## Log: band gap of C4S3Cl4 (P-1) as a function of pressure

Goal: a band gap of 2.019 eV for C4S3Cl4 (P-1), within 0.020 eV, by tuning the pressure. Calculations: r2SCAN+rVV10 in VASP 6.6.1. The structures are not relaxed at this level. I took them from an HSE06+D3 relaxation done beforehand. For this, I am restricted to runs at 0, 1, 2 and 3 GPa.

At 0 GPa the result is 2.204 eV. My starting point was already at the end of the range, and the result there was too high. That leaves only one direction to go, so the next run was 2 GPa, which gave 1.972 eV.

The results at 0 GPa and 2 GPa bracket the target. I ran 1 GPa between them and got 2.062 eV. End of search, no setting found. The results for the neighbouring settings 1 GPa and 2 GPa bracket 2.019 eV, yet both miss the tolerance. Best is 1 GPa, giving 2.062 eV. By linear interpolation the target would sit near 1.5 GPa.

The table below collects the runs from this entry in the order I ran them.

```
pressure (GPa)	band gap (eV)
0	2.204
2	1.972
1	2.062
```